Adjustment of share of Zn replaced by Cd to set the band gap of MgZn4O5 (Cm)

This section determines, by PBE+D3(BJ) calculations in CP2K, the share of Zn replaced by Cd that brings the band gap of MgZn4O5 (Cm) to 1.10 eV within 0.05 eV. Crystal structures were relaxed beforehand with PBEsol. Only the settings 0, 25, 50, 75 and 100 % can be computed.

A first calculation at 100 % returns 0.18 eV. With 50 %, the next run gives 0.52 eV. This setting was chosen because the first run, made at the outermost available setting, gave a value below the target, which leaves settings on one side only. The last step fell short of the target. A run further along, at 25 %, yields 0.79 eV. Since the value approached the target without reaching it, the setting is moved further, to 0 %, giving 1.13 eV. The result lies within the tolerance, so the search ends here.